The aim is to find which of 15 crystals of space group Cm that contain arsenic has a longitudinal speed of sound of 4.47 km/s, to within 0.10 km/s. The longitudinal speed of sound is calculated for one candidate at a time with PET-MAD-S 1.6 in UPET.

Previously calculated values of the mean nearest-neighbour distance are as follows for each candidate.

| candidate | mean nearest-neighbour distance (Å) |
|---|---|
| In3BAs2P2 | 2.314 |
| Al2Ga3InAs4N2 | 2.134 |
| Al7AsP6 | 2.376 |
| GaIn3Sb2As2 | 2.601 |
| Ga4SbAsP2 | 2.409 |
| Al4Sb2AsP | 2.486 |
| Al5In2Sb6As | 2.640 |
| Al3Ga2AsP4 | 2.374 |
| In7AsP6 | 2.560 |
| Ga6Sb4AsP | 2.490 |
| AlIn2AsN2 | 2.127 |
| In8SbAs6P | 2.626 |
| GaInAsN | 2.152 |
| Ga7AsP6 | 2.364 |
| Ga5In2As7 | 2.477 |

For crystals of space group Cm that contain arsenic, previous results suggest that the longitudinal speed of sound is mostly lower when the mean nearest-neighbour distance is larger, and the candidates are chosen with this in mind.

1. The first candidate is Ga4SbAsP2, with a longitudinal speed of sound of 4.94 km/s.
2. The result exceeds the target, so a crystal with a larger mean nearest-neighbour distance is needed. Ga6Sb4AsP, with 2.490 Å, gives 4.36 km/s.
3. A linear estimate from the last two results points to a mean nearest-neighbour distance of roughly 2.475 Å. The closest remaining candidate is Ga5In2As7, at 2.477 Å, which gives 4.46 km/s.

This crystal is therefore the one that was looked for, and no further candidates need checking.